## The density of ScInN2 (Cm) as a function of share of In replaced by Al

This section locates, by PBEsol calculations in VASP, the share of In replaced by Al for which the density of ScInN2 (Cm) equals 6.479 g/cm³ within 0.100 g/cm³. Calculations are available only at 0, 33.3, 66.7 and 100 %.

The first run, at 66.7 %, gives 5.107 g/cm³.

This is below the target, and a single run does not show which way to move, so a second run is made at 0 %. It gives 6.544 g/cm³. The target of 6.479 g/cm³ is thus met within the tolerance, and the search stops here.